**Sc2AlN3 (I4/mmm): locating the strain along [110] under uniaxial stress that yields a chosen mean nearest-neighbour distance**

For Sc2AlN3 (I4/mmm), the strain along [110] under uniaxial stress is sought at which the mean nearest-neighbour distance equals 2.0853 Å to within 0.0009 Å. The mean nearest-neighbour distance is calculated with PBE using Quantum ESPRESSO. No settings other than 0, +1, +2 and +3 % could be computed in this series.

The first run, at 0 %, gave 2.1030 Å. Because the first run was made at the extreme setting and its result was too high, the search can proceed in one direction only. The run at +2 % followed and gave 2.0911 Å. A linear estimate from the last two results places the target near +3.0 %. The run at +3 %, the closest setting available, gave 2.0856 Å. The target is thus met within the tolerance, and the search concludes.